Question: at which shear strain between [001] and [010] does the band gap of Si3GeC4 (Cm) reach 2.143 eV, within 0.020 eV? Calculations with PBEsol in GPAW 26.7.0 answer it. The calculations can be done at 0, +1.5, +3 and +4.5 % and at no other setting.

Start at +3 %. Result: 2.005 eV. A second run is needed to find the direction, since the value is too low. At 0 % it gives 2.144 eV. The target was 2.143 eV. This result is within the tolerance, so the search ends. By interpolation, the value would be exactly 2.143 eV at about +0.02 %.